At what share of Sr replaced by Ca does the volume per atom of BaSrO2 (P-6m2) come to 17.1 Å³, within 0.1 Å³? To find out, calculations were run with PBEsol in VASP. Calculations are available only at the settings 0, 33.3, 66.7 and 100 %.

A first calculation at 100 % gives a value of 16.6 Å³. The result of the first run, made at an end of the range, is too low. Only settings on one side are left, and 33.3 % comes next, giving 17.7 Å³. A linear estimate from the last two results places the target near 70 %. The closest setting that can be used is 66.7 %, and it yields 17.1 Å³. This is close enough to the target of 17.1 Å³, and the search stops.

For reference, the runs described above are given below in the order in which they were made.

```
share replaced (%)  volume per atom (Å³)
100                                 16.6
33.3                                17.7
66.7                                17.1
```